We search 13 crystals with the cubic perovskite structure for a lattice parameter a of 6.31 Å. The tolerance is 0.05 Å. Candidates are calculated one after the other with PBE in VASP. The known mean atomic masses of the candidates are as follows.

```
candidate  mean atomic mass (u)
TaNbSb3                   127.8
FeBiSe3                   100.3
ZrCrSb3                   101.7
GaPbI3                    131.5
HfWF3                      83.9
CaDyAs3                    85.5
CsCdF3                     60.5
BaCeO3                     65.1
ScSbTe3                   109.9
ZrHfSe3                   101.3
YHfF3                      64.9
HfHCl3                     57.2
NbPdSe3                    87.2
```

In earlier results for crystals with the cubic perovskite structure, a larger lattice parameter a mostly comes with a higher mean atomic mass. Candidates are chosen with this in mind. The first candidate is HfWF3. Its lattice parameter a comes out at 4.24 Å. Below the target, the search moves to a higher mean atomic mass and takes GaPbI3 (131.5 u). This gives 6.33 Å. This crystal is the one sought, and the search stops.